Among 11 films that contain iron, we look for a net spin moment per atom of 2.34 μB, with a tolerance of 0.07 μB. The net spin moment per atom is calculated with r2SCAN in VASP, one crystal after another. Structure relaxation had been done separately, with PBEsol. Earlier calculations give the density of states near the Fermi level for every candidate, as listed here.

| candidate | crystal structure | film | DOS within 0.2 eV of the Fermi level (states/eV per atom) |
|---|---|---|---|
| FeNi4(100) | – | 7 Å, Ni at the surface | 1.094 |
| FeCoNi(100) | I4mm | 6.1 Å | 0.774 |
| Fe2O3(0001) | R-3c | 8.8 Å | 0.626 |
| MnFe(110) | CsCl type | 3.9 Å | 0.878 |
| MnFeSi4(110) | – | 8 Å, Mn at the surface | 0.497 |
| FeNiB2(010) | Pmc2_1 | 7.8 Å | 0.313 |
| Fe3Pt(111) | Cu3Au type | 8.5 Å | 1.109 |
| ZrFe2Si2(100) | I4/mmm | 3.8 Å | 0.576 |
| FeCo(001) | – | 8 Å, Fe at the surface | 0.780 |
| FePd3(111) | Cu3Au type | 8.8 Å | 0.608 |
| FeNiB(110) | Fmmm | 3.6 Å | 0.661 |

For films that contain iron, earlier results suggest that the density of states near the Fermi level and the net spin moment per atom tend to rise together. That helps in choosing which candidate to try.

The search begins with MnFeSi4(110). Its calculated net spin moment per atom is 0.72 μB. Since the value is too low, we move to FeCo(001), which has a higher density of states near the Fermi level (0.780 states/eV per atom). The result is 2.35 μB. This crystal meets the target of 2.34 μB, so the search stops after two runs.